I want to know at which pressure the volume per atom of ZrRu3C (Pm-3m) reaches 13.422 Å³, within 0.010 Å³. I answer this with r2SCAN calculations in GPAW 26.7.0. The available runs cover 0, 2, 4 and 6 GPa and nothing in between.

The run at 0 GPa comes out at 13.525 Å³.
With the value too high, I used what is known from physics: pressure lowers the volume per atom. That pointed me to 2 GPa, and the run gave 13.427 Å³.
That is within the tolerance, so I ended the search here after two runs.